The question is at which biaxial strain in the (001) plane the volume per atom of Cs2SnCl6 (Fm-3m) reaches 33.60 Å³, within 0.07 Å³. Calculations with PBE in VASP answer it. Calculations can be performed at -2, -1, 0, +1 and +2 % and at no other setting.

Run 1: 0 %. Result: 34.37 Å³.

The current value is too high. It is known that stretching a crystal usually gives it more volume. The next setting is chosen on that basis. The run uses -1 %. It gives 34.00 Å³.

The last two results define a straight line. It meets the target near -2.1 %. The next run is at -2 %, the nearest available setting, and gives 33.63 Å³.

The condition is fulfilled. No further runs are needed.